The question is at which isotropic strain the volume per atom of W (bcc) reaches 16.9 Å³, within 0.1 Å³. I answer it with PBEsol calculations in the unnamed code. I can run the calculations only at the following settings: -3, -2.5, -2, -1.5, -1, -0.5, 0, +1, +1.5, +2, +2.5 and +3 %.

I begin with a run at -1 % and obtain 15.2 Å³. The last run left the value too low. Given that a stretched lattice has more volume per atom, the next setting should be 0 %. With it I get 15.7 Å³. Drawing a straight line through the last two runs puts the target at roughly +2.40 %. I take +2.5 %, the nearest available, and get 16.9 Å³. The result lies within the tolerance. I end the search after three runs.